### Choice of the biaxial strain in the (0001) plane for a prescribed phonon-limited electron mobility at 300 K in the strained plane of GaInN2 (P3m1)

At which biaxial strain in the (0001) plane does GaInN2 (P3m1) attain a phonon-limited electron mobility at 300 K in the strained plane of 1526 cm²/(V s) (tolerance 20 cm²/(V s))? This is addressed with PBEsol calculations performed in Quantum ESPRESSO 7.5. Mobilities combine HSE06 bands (VASP) with GGA electron–phonon couplings (Quantum ESPRESSO). Calculations are available only at the following settings: -3, -2, -1 and 0 %.

The search starts at 0 %, giving 1603 cm²/(V s). An extreme setting was tried first. Its result was too high, which leaves only the settings on one side of it. Of these, -2 % is run next and gives 1399 cm²/(V s). The linear estimate is -0.8 %. The nearest setting, -1 %, is calculated next and gives 1525 cm²/(V s). This agrees with the target within the tolerance. The search ends after three runs.